**A search by volume per atom among crystals of space group P2/m**

Question: which of 14 crystals of space group P2/m has a volume per atom of 13.7 Å³, within 0.7 Å³? The volume per atom is calculated with r2SCAN in VASP, one candidate at a time.

For each candidate the mean atomic mass is available in advance:

| candidate | mean atomic mass (u) |
|---|---|
| Cd4SiGeO8 | 48.45 |
| Zr2SiGeO8 | 34.26 |
| Ti2NbMoC4 | 41.58 |
| ZrTa7C8 | 90.87 |
| TiNbV2O8 | 30.89 |
| Zr3SiO8 | 35.81 |
| Ag4OF | 77.75 |
| ScAlIn2N4 | 44.70 |
| HfTiTe2Se2 | 106.58 |
| Al6Cu2Rh | 43.54 |
| CaY2Se4 | 76.25 |
| Mg4TiSnO8 | 27.98 |
| Cu7AgO4 | 51.39 |
| Cu5Ag3 | 80.17 |

Earlier data on crystals of space group P2/m help here. Those with a higher mean atomic mass tend to have a larger volume per atom. So the mean atomic mass points to the next candidate.

For Cd4SiGeO8, the first candidate, the calculation gives 11.2 Å³.

Since the result is too low, the next candidate has a higher mean atomic mass. This is Cu7AgO4, with 51.39 u. Its result: 13.5 Å³.

This crystal matches the target 13.7 Å³. The search stops after two runs.